## Search over strain along [001] under uniaxial stress for a target volume per atom in GaAs (zinc blende)

The search described below seeks the strain along [001] under uniaxial stress at which GaAs (zinc blende) has a volume per atom of 22.573 Å³, within 0.020 Å³, with every run done with Tersoff in LAMMPS. Runs are available at 0, +1.5, +3 and +4.5 % and at no other settings, which means the setting in question can only be one of these.

A first calculation at +3 % yields 22.892 Å³.

It is known that stretching a crystal usually gives it more volume. With the current value too high, this pointed the search toward 0 %, and the run there gave 22.578 Å³.

Since the value is within the tolerance, the search ends at this run, having used two runs in total.